To find which of 11 crystals of space group R3m has a formation energy of -1.8837 eV/atom within 0.0500 eV/atom, we run PET-MAD-S 1.6+D3(BJ) calculations in UPET 0.3.1, one candidate at a time. The volume per atom of every candidate is already known from earlier calculations. The table below collects these values.

| candidate | volume per atom (Å³) |
|---|---|
| Al4SbAs3 | 24.12 |
| InS | 26.19 |
| GaS | 21.35 |
| ZnHgTeSe | 28.35 |
| LuAuH2F2 | 14.46 |
| AlIn4Sb5 | 33.29 |
| Al2SeS | 23.27 |
| BiSb3Te3Se3 | 30.34 |
| Y2Sc3Al2N7 | 11.20 |
| Al7Sb4P3 | 25.06 |
| ScSbTeSe2 | 27.24 |

Earlier work on crystals of space group R3m suggests a helpful rule for them: where the volume per atom is larger, the formation energy is mostly higher as well. This guides the choice.

Starting with AlIn4Sb5, the calculation gives -0.2010 eV/atom. Too high, so a smaller volume per atom is called for. The next choice is Y2Sc3Al2N7, at 11.20 Å³, and it yields -1.8762 eV/atom. That settles it: this is the crystal the search set out to find.